Goal: a transverse strain of -0.31 % (tolerance 0.03 %) for Ti (P6/mmm), by adjusting the strain along [0001] under uniaxial stress. Method: MEAM in LAMMPS 22 Jul 2025. I can only run calculations at the following settings: -1.5, -0.75, +0.75 and +1.5 %.

The first run, at +0.75 %, gave -0.15 %.

The value so far is too high. Since a crystal that is stretched in one direction usually shrinks across it, I moved to +1.5 %, which gave -0.29 %. The result lies within the tolerance of the target, so no further runs are needed.